### Target density of Cd3TeC (Pmmm): scan over pressure

We searched for the pressure that brought the density of Cd3TeC (Pmmm) to 6.90 g/cm³, within 0.02 g/cm³, using PBE calculations in CP2K 2026.2. Runs were limited to 0, 1, 2 and 4 GPa, and the answer was sought among these settings only.

The search began with a run at 0 GPa and a result of 6.65 g/cm³. So far the value had been too low. It is established that pressure raises the density, so 1 GPa was chosen for the next run, and it gave 6.78 g/cm³. A straight line through the last two runs reached the target at about 1.9 GPa. The nearest available setting was 2 GPa, which gave 6.91 g/cm³. The value fell within the tolerance around the target of 6.90 g/cm³, which ended the search.

The table below lists all runs described above, in the order in which they were made.

```
pressure (GPa)	density (g/cm³)
0	6.65
1	6.78
2	6.91
```